So for GaP (wurtzite), we're looking for the biaxial strain in the (0001) plane where the maximum zone-centre phonon frequency without LO shift comes out at 349 cm⁻¹, within 1 cm⁻¹. The runs are PBE, done in VASP. The choices are -1.5, -0.75, 0, +0.75 and +1.5 %. Those are the only settings we can run.

The first run is at 0 %, and it gives 354 cm⁻¹. The value is too high. To see which way it moves, we need a second run. At +1.5 % it's 349 cm⁻¹. That is inside the tolerance. We end the search after two runs.